Which of 13 crystals of space group C2 has a formation energy of −1.99 eV/atom, within 0.09 eV/atom? We compute the formation energy one candidate at a time with PBEsol in VASP. The volume per atom of each candidate is known from earlier calculations and listed below.

| candidate | volume per atom (Å³) |
|---|---|
| LiSbTe2 | 27.679 |
| Na3LiAl4O8 | 12.149 |
| MgCd5O6 | 15.463 |
| HfTiSi2Ge2 | 15.613 |
| Mg2ZnCdO4 | 10.415 |
| KCrP2O7 | 14.933 |
| BaLaBiCl8 | 25.694 |
| Ni3Sb2PBr | 17.135 |
| Ga3In2N5 | 12.869 |
| SbAsTe2Se | 28.216 |
| AlInHgTe2S2 | 28.605 |
| Al2GaIn3Sb4As2 | 23.351 |
| Cs2BiSbO4 | 23.589 |

For crystals of space group C2, earlier results mostly pair a larger volume per atom with a higher formation energy, and this guides the search.

We start with AlInHgTe2S2, which gives −0.46 eV/atom. Too high. Next is HfTiSi2Ge2, with the smaller volume per atom of 15.613 Å³, giving −0.55 eV/atom. Above the target, hence Mg2ZnCdO4 next, whose volume per atom of 10.415 Å³ is smaller. Result: −1.98 eV/atom. This lies close enough to the target of −1.99 eV/atom, which makes this crystal the answer.